A density to order: choosing from crystals that contain titanium

Which of 12 crystals that contain titanium has a density of 11.7 g/cm³, within 0.3 g/cm³? I calculated the density with optB86b-vdW in VASP 6.6.1, one candidate at a time.

Here is the mean atomic mass of each candidate, known in advance:

```
candidate            mean atomic mass (u)
TiMoN2 (P-3m1)                       43.0
TiRh7 (Fm-3m)                        96.0
Ti3Co3Si2Sn (P-62m)                  55.0
Hf2Ti3C2N3 (I4/mmm)                  56.7
TiNbN2 (P4/mmm)                      42.2
ZrTiSi4 (F222)                       41.9
TiIr7 (Fm-3m)                       174.2
Ti5C2N3 (P-6m2)                      30.5
TiAl (WC type)                       37.4
TiSnSe2S2 (P3m1)                     64.8
TiCo (CsCl type)                     53.4
TiMoN2 (P4/mmm)                      43.0
```

Among crystals that contain titanium, earlier results suggest that a higher mean atomic mass mostly goes with a higher density. That gave me a way to choose.

I started with ZrTiSi4, which gives 4.5 g/cm³. Falling short of the target, I turned to a crystal with a higher mean atomic mass, TiRh7 at 96.0 u. It gives 11.5 g/cm³. So this is the crystal the search was meant to find.